We run VASP 6.6.1 with PBE on ZnSiN2 (P3m1) and change the biaxial strain in the (0001) plane until the density lands on 4.685 g/cm³, within 0.008 g/cm³. We can only run calculations at 0, +0.75, +1.5 and +2.25 %, so those are the settings we have to work with.

We begin with +2.25 %, which gives 4.519 g/cm³. Right now we are too low. Here the physics helps: stretching a crystal usually lowers its density. That points us to +0.75 %, which gives 4.626 g/cm³.

If we draw a straight line through the last two points, it reaches the target near -0.08 %. We run the closest available setting, 0 %, and get 4.681 g/cm³. That falls inside the tolerance around the target, and we are done after three runs.